## Adjusting the strain along [11-20] under uniaxial stress to reach a target transverse strain in In2SbN (R3m)

A value of the strain along [11-20] under uniaxial stress is looked for at which the transverse strain of In2SbN (R3m) lies within 0.050 % of 0.511 %. The calculations are done in VASP 6.6.1 with PBEsol. It should be kept in mind that runs are possible at -1.5, -0.75, +0.75 and +1.5 % and at no other settings.

The search is started at −0.75 %, where 0.294 % is obtained.

A value that is too low has been obtained. As a crystal that is stretched in one direction usually shrinks across it, the next run is made at −1.5 %. This run yields 0.537 %.

This is within the tolerance, so the search is complete.

When the results of the runs are interpolated, a setting of about −1.420 % is found for exactly 0.511 %.